We run GPAW 26.7.0 with HSE06@PBE on SiPbC2 (P3m1) and change the biaxial strain in the (0001) plane until the minimum direct gap lands on 1.26 eV, within 0.02 eV. The structures we start from come out of an earlier relaxation with PBE, not with the method used here. The runs are limited to -3, -2, -1 and 0 %, and nothing in between.

We begin with 0 %, which gives 1.37 eV.

Starting at an end of the range, we get a value that is too high. That leaves one direction to search in. -1 % comes next and gives 1.31 eV.

We take a linear estimate through the last two runs: about -1.8 %. The nearest available setting, -2 %, gives 1.22 eV.

The target of 1.26 eV falls between the results for -2 % and -1 %, two neighbouring settings, but neither result lands within the tolerance. The closer one is -2 %, at 1.22 eV. If we draw a straight line between the two results, it reaches 1.26 eV at about -1.6 %.